The question is this. At which pressure does the density of LaHO (Fddd) reach 5.51 g/cm³, within 0.03 g/cm³? We answer it with calculations using PBE in Quantum ESPRESSO 7.5. Not every setting can be computed. The runs are limited to 0, 3, 6, 9 and 12 GPa.

The first run, at 3 GPa, gives 5.07 g/cm³. Here the result is too low. Since pressure raises the density, we can tell where to look rather than guess. The next run uses 6 GPa, and it yields 5.23 g/cm³.

Following the straight line through the last two runs leads to about 11.2 GPa. So the next run is at 12 GPa, which yields 5.51 g/cm³. This meets the target of 5.51 g/cm³ within the tolerance. The search took three runs.